We now ask which of 13 crystals of space group Pmm2 has a density of 11.87 g/cm³, within 0.30 g/cm³. The density is calculated with PET-OMAD-S in UPET 0.3.1, one candidate at a time. Each candidate comes with a known mean atomic mass, listed here.

```
candidate    mean atomic mass (u)
CuHg3S4                     99.19
Ga2Cd3Pt3                  132.74
NaLiCo2O4                   26.47
In3Ag3BiSb                 124.85
Zn5CdO6                     44.61
Al2In4As3N3                 65.00
AlIn3Sb3P                   95.96
ZnHgTeSe                   118.14
Ge5C7                       37.27
In4Sb3P                    106.94
Pb3SbP                     154.87
AlGa3Sb2P2                  67.70
Al3BSb4                     72.35
```

To choose among the candidates, we use a trend seen in earlier results for crystals of space group Pmm2: those with a higher mean atomic mass mostly show a higher density.

1. Our starting candidate is Zn5CdO6. Its density turns out to be 5.97 g/cm³.
2. The result is below the target. We therefore choose a candidate with a higher mean atomic mass, namely Ga2Cd3Pt3 at 132.74 u, and obtain 13.19 g/cm³.
3. The last two results give a linear estimate. The target should lie at a mean atomic mass of about 116.63 u. Among those left, ZnHgTeSe is closest at 118.14 u. It yields 6.95 g/cm³.
4. From a linear estimate based on the last two runs, the target should lie at a mean atomic mass near 129.65 u. The closest candidate left is In3Ag3BiSb, with 124.85 u. Its result is 8.88 g/cm³.

At this point the search has found no crystal that fits. The wanted mean atomic mass should lie between 124.85 u and 132.74 u, as the results and the guiding rule indicate, and no candidate left to try lies in that range. Across four runs, the closest value was 13.19 g/cm³, for Ga2Cd3Pt3.